Out of 13 crystals of two elements, which one has a density of 5.38 g/cm³ (within 0.30 g/cm³)? To find out, we calculated the density for the candidates one after the other, using optB88-vdW in VASP.

The known mean atomic mass values of the candidates are these:

```
candidate	mean atomic mass (u)
TiGe (P6_3/mmc)	60.2
TiAl3 (Cu3Au type)	32.2
Cu2Rh (CdI2 type)	76.7
MnAs (Pnma)	64.9
MoTe2 (R3m)	117.0
TiIn (Pmma)	81.3
CdS (wurtzite)	72.2
HfSi (Cmmm)	103.3
TaSi2 (P6_222)	79.0
SiSe2 (Ibam)	62.0
LiCl (rock salt)	21.2
MgZn2 (cubic Laves)	51.7
AlPt3 (Cu3Au type)	153.1
```

Earlier results for crystals of two elements show that those with a higher mean atomic mass mostly have a higher density. We used this to guide which candidate to try. For MoTe2, our first candidate, we get a density of 7.38 g/cm³. The result is too high. HfSi, with a mean atomic mass of 103.3 u, is a candidate with a lower mean atomic mass, and it gives 9.61 g/cm³. This goes against the rule of thumb: HfSi takes us further from the target. Clearly the mean atomic mass does not decide everything, so we continued. Because the last value is too high, the next candidate should have a lower mean atomic mass. MnAs, at 64.9 u, is chosen and yields 7.50 g/cm³. From a straight line through the last two results, the target lies at a mean atomic mass of about 26.3 u. The nearest candidate left is LiCl, with 21.2 u, giving 2.12 g/cm³. Following a straight line through the last two points, the target should be at a mean atomic mass of roughly 47.7 u. MgZn2 (51.7 u) is the closest remaining candidate, and it gives 5.19 g/cm³. That is close enough, so this is the one.